Which of 10 crystals that contain silicon has a band gap of 4.65 eV, within 0.20 eV? The band gap is calculated for one candidate at a time with PBE0 in the unnamed plane-wave code.

Each candidate is listed below together with its known mean atomic mass.

```
candidate          mean atomic mass (u)
SiO2 (P6_422)                     20.03
HfSiO4 (I4_1/amd)                 45.10
SiS2 (Ibam)                       30.74
SiGe (wurtzite)                   50.36
SiO2 (P3_121)                     20.03
SiO2 (I-42d)                      20.03
SiF4 (I-43m)                      20.82
SiS2 (I-42d)                      30.74
SiO2 (P3_221)                     20.03
SiO2 (P4_2/nmc)                   20.03
```

The selection is guided by a trend seen in earlier results for crystals that contain silicon: those with a higher mean atomic mass tend to have a smaller band gap.

The first result, for SiO2 (P4_2/nmc), is 7.92 eV.

The value lies above the target. Moving to a higher mean atomic mass, the next choice is SiS2 (Ibam) (mean atomic mass: 30.74 u), with the result 4.62 eV.

This candidate satisfies the target within the tolerance, which completes the search after two runs.